The target is a volume per atom of 22.096 Å³ for TaCu3S4 (P-43m), within 0.100 Å³, and the setting to be found is the share of S replaced by Se. All runs use PET-OMat-S in UPET. Only the settings 0, 25, 50, 75 and 100 % can be used for the calculations.

Starting at 100 %, the calculation gives 23.331 Å³. The starting setting sat at the edge of what is available, and the value it produced is too high. That leaves only settings on one side. Running 75 % next gives 22.714 Å³.

A linear estimate from the last two runs puts the target at about 50 %. We run the nearest available setting, 50 %, and get 22.163 Å³. This is within the tolerance, so the search ends here after three runs.

The table below lists every run described above, in the order in which they were carried out.

```
share replaced (%),volume per atom (Å³)
100,23.331
75,22.714
50,22.163
```